How the volume per atom of AlGaIn2N4 (Pm) depends on strain along [010] under uniaxial stress

At what strain along [010] under uniaxial stress does the volume per atom of AlGaIn2N4 (Pm) come to 13.681 Å³, to within 0.010 Å³? I looked for it with PET-OMat-S, run in UPET. Any run would have to use one of -1, 0, +1 and +2 %.

The first run, at +2 %, gives 13.708 Å³. The current value is too high. The relevant fact here is that stretching a crystal usually gives it more volume. Following it, the next setting is 0 %. That run gives 13.574 Å³. The target is bracketed by 0 % and +2 %. A run at +1 %, between the two, gives 13.644 Å³. No setting meets the tolerance. +1 % and +2 % are neighbours, and the target of 13.681 Å³ falls between their results. Both miss it by too much. The nearest is +2 % at 13.708 Å³. Interpolating linearly, the target would be reached near +1.6 %.